The question here is which of 11 crystals of space group P3m1 reaches an elastic constant C33 of 74.4 GPa, within 4.0 GPa. Candidates are calculated one after the other with SevenNet-0, using SevenNet. The following table collects the mean nearest-neighbour distance of the candidates, as found in earlier calculations.

```json
[
  {"candidate": "MgZn5Se3S3", "mean nearest-neighbour distance (Å)": 2.4177},
  {"candidate": "GaIn2As3", "mean nearest-neighbour distance (Å)": 2.5856},
  {"candidate": "Al6CoNiRu", "mean nearest-neighbour distance (Å)": 2.4417},
  {"candidate": "MgZn5Cd2S8", "mean nearest-neighbour distance (Å)": 2.3891},
  {"candidate": "Si7Ge3Sn2", "mean nearest-neighbour distance (Å)": 2.4324},
  {"candidate": "GaB3Sb2As2", "mean nearest-neighbour distance (Å)": 2.1781},
  {"candidate": "YAlInN3", "mean nearest-neighbour distance (Å)": 2.2603},
  {"candidate": "Mg2Cd2TeSe3", "mean nearest-neighbour distance (Å)": 2.6477},
  {"candidate": "MnCd2NiS4", "mean nearest-neighbour distance (Å)": 2.3737},
  {"candidate": "Cd5HgSe2S4", "mean nearest-neighbour distance (Å)": 2.5949},
  {"candidate": "ScGaInAs3", "mean nearest-neighbour distance (Å)": 2.5728}
]
```

Within crystals of space group P3m1, previous results show an opposite trend between the two properties: as the mean nearest-neighbour distance increases, the elastic constant C33 mostly decreases. The next candidate is chosen with this in mind.

First, ScGaInAs3 is calculated. Its elastic constant C33 is 85.9 GPa. Too high, so the next choice is Cd5HgSe2S4, whose mean nearest-neighbour distance is larger (2.5949 Å). The result is 75.3 GPa. This crystal meets the target of 74.4 GPa, which ends the search.